At which strain along the line at right angles to a shortest lattice vector under uniaxial stress does the band gap of BiSbS3 (single layer) come to 0.789 eV, within 0.002 eV? Runs with PBEsol in Quantum ESPRESSO 7.5 were made to find out. Only the settings -1.5, -0.75, 0, +0.75 and +1.5 % were available for the runs.

The search began at 0 %, which gave 0.779 eV.

Too low so far. One run alone could not show the direction, and a second was made at -0.75 %, with 0.789 eV.

This was close enough to 0.789 eV, and the search was closed after two runs.